We want the pressure at which AlIn6Sb4P3 (R3m) has a mean nearest-neighbour distance of 2.6221 Å, to within 0.0010 Å. To find it we run PBEsol in the unnamed plane-wave code at several settings. Runs are possible only at 0, 0.5, 1 and 1.5 GPa.

Starting point: 1.5 GPa, which gives 2.6049 Å. The value so far is too low. Since pressure usually brings the atoms closer together, the next setting to try is 0.5 GPa, which gives 2.6191 Å.

Going further in the same direction, we run at 0 GPa and obtain 2.6266 Å. We stop here with no setting that works. The results for 0 GPa and 0.5 GPa lie on either side of 2.6221 Å, and these two settings are next to each other, so there is nothing in between to try. Neither is within the tolerance. The closest is 0.5 GPa, giving 2.6191 Å, and a straight line between the two results crosses the target at about 0.30 GPa.